For Pr3BePSe4 (P-43m), the pressure is varied until the density reaches 5.434 g/cm³ within 0.010 g/cm³. All runs use PBEsol in VASP. Runs are available only at the following settings: 0, 1, 2 and 3 GPa.

A first calculation at 1 GPa gives 5.524 g/cm³. It is known that pressure raises the density. As the value so far is too high, 0 GPa is the appropriate next setting. It yields 5.435 g/cm³. That lies within the tolerance, which ends the search.